**Setting the density of states near the Fermi level of ZrSi (Pnma): a search over thickness of a film with (100) faces**

ZrSi (Pnma): the thickness of a film with (100) faces is sought at which the density of states near the Fermi level equals 0.919 states/eV per atom within 0.020 states/eV per atom. Runs use PBEsol in VASP. Runs are available only at 3.5, 6.9, 10.4 and 13.9 Å.

The first run, at 13.9 Å, gives 0.532 states/eV per atom. The first run used the setting at one end of the range, and its value came out too low. That leaves only the settings on one side, so 10.4 Å is tried next. It gives 0.544 states/eV per atom.

Not far enough yet. Continuing in the same direction to 3.5 Å: 0.916 states/eV per atom. The target was 0.919 states/eV per atom. This result is within tolerance, and the search stops here.